The target is a mean nearest-neighbour distance of 2.1825 Å for ZrHf3Ti2N6 (Pm), within 0.0010 Å. The setting to vary is the biaxial strain in the (001) plane. Each run uses PET-OMAD-S in UPET. We can run the calculation at -1.5, -0.75, 0, +0.75 and +1.5 % only.

We begin at -1.5 % and get 2.1666 Å. The current value is too low. Physics tells us that stretching a crystal usually moves its atoms apart. This points to 0 %, which gives 2.1766 Å. A straight line through the last two runs reaches the target at about +0.88 %. The nearest available setting is +0.75 %. It gives 2.1818 Å. That is close enough. The search took three runs.